The biaxial strain in the (0001) plane at which Cr2WMoN4 (P3m1) reaches a given mean nearest-neighbour distance

The question here is what biaxial strain in the (0001) plane brings the mean nearest-neighbour distance of Cr2WMoN4 (P3m1) to 2.0794 Å, within 0.0010 Å. Runs with PBE in VASP 6.6.1 are used to find it. Within this data set, results can only be looked up at -3, -2, -1 and 0 %.

The first run, at 0 %, gives 2.0870 Å.

We know that stretching a crystal usually moves its atoms apart. With the value so far too high, the next run is placed at −2 %. It gives 2.0714 Å.

A linear estimate from the last two runs gives about −1.0 %. The next run is therefore at −1 %, the nearest available setting, and the result is 2.0791 Å.

This meets the target of 2.0794 Å within the tolerance. The search took three runs in total.